Matching the volume per atom of Mg2FeH6 (Fm-3m) to a goal through the pressure

At what pressure does the volume per atom of Mg2FeH6 (Fm-3m) come to 6.39 Å³, within 0.06 Å³? Calculations with PBEsol in Quantum ESPRESSO answer this. The available settings are limited to 0, 5, 10 and 20 GPa.

Starting at 0 GPa, the result is 7.10 Å³.

Our current value is too high, and pressure lowers the volume per atom. The search therefore moves to 10 GPa, which gives 6.42 Å³. That is within the tolerance, so the search ends here.